## Screening films with (11-20) faces for a target electron affinity

To find which of 11 films with (11-20) faces came to an electron affinity of 3.74 eV, within 0.07 eV, candidates were calculated singly in CP2K with LDA. The crystal structures had been relaxed with PBEsol before these calculations. Below, each candidate is listed with its band gap, taken from earlier calculations.

| candidate | crystal structure | film | band gap (eV) |
|---|---|---|---|
| AlGa2As2P(11-20) | P3m1 | 5.9 Å | 0.253 |
| GaInN2(11-20) | P3m1 | 8.4 Å | 0.726 |
| Al2Ga2InAs5(11-20) | R3m | 8.1 Å | 1.022 |
| Ca2SbCl(11-20) | P3m1 | 11.4 Å | 1.101 |
| Mg3ZnO4(11-20) | R-3m | 7.5 Å | 1.192 |
| Al2Ga2InSb5(11-20) | R3m | 8.8 Å | 0.660 |
| GaAlSb2(11-20) | R3m | 8.7 Å | 0.632 |
| SiGe3(11-20) | P3m1 | 11.9 Å, H-capped | 0.917 |
| Sc2SeSO(11-20) | P6_3mc | 7.1 Å | 1.619 |
| Al4C3(11-20) | R-3m | 5.0 Å | 0.206 |
| SiGe3Sn2(11-20) | P3m1 | 8.4 Å, H-capped | 0.986 |

Among films with (11-20) faces, a larger band gap had mostly gone with a smaller electron affinity in earlier results. The choice was guided by this.

The calculation for AlGa2As2P(11-20), the starting candidate, gave 5.08 eV. The value lay above the target, so Al2Ga2InAs5(11-20), with a larger band gap (1.022 eV), followed. It gave 4.15 eV. A straight line through the last two results put the target at a band gap of about 1.361 eV. Of the remaining candidates, Mg3ZnO4(11-20) came nearest, at 1.192 eV, and it gave 3.72 eV. With this result the crystal sought was found, and no further candidates were calculated.